**Screening crystals that contain platinum for a specified density**

For 10 crystals that contain platinum, the aim was to find one with a density of 17.905 g/cm³, within 0.300 g/cm³. The density was obtained one candidate at a time, with r2SCAN in VASP 6.6.1. Below, each candidate is given with its mean atomic mass, which was known in advance.

| candidate | structure | mean atomic mass (u) |
|---|---|---|
| CoPtIr2Si4 | Pm | 93.8 |
| Al3NiPtMo | Amm2 | 71.8 |
| Mn6PtIr | P-6m2 | 89.6 |
| Al3Pt | P-6m2 | 69.0 |
| Pd3Pt5Mo4 | C2 | 139.9 |
| SmGa3Pt | I-4m2 | 110.9 |
| Cu8Pt | I4/mmm | 78.2 |
| GaPt6Sb | P4/mmm | 170.2 |
| Nb5Pt2Mo | P-4m2 | 118.8 |
| Fe3NiPdPt | P4mm | 88.0 |

For crystals that contain platinum, a higher mean atomic mass has been found in earlier results to go mostly with a higher density. The choice was guided by this.

1. A value of 7.363 g/cm³ was obtained for Al3Pt, the first candidate.
2. Too low, so the search moved to a higher mean atomic mass, choosing GaPt6Sb at 170.2 u. It gave 17.904 g/cm³.

The tolerance is met, so this is the crystal that was being looked for.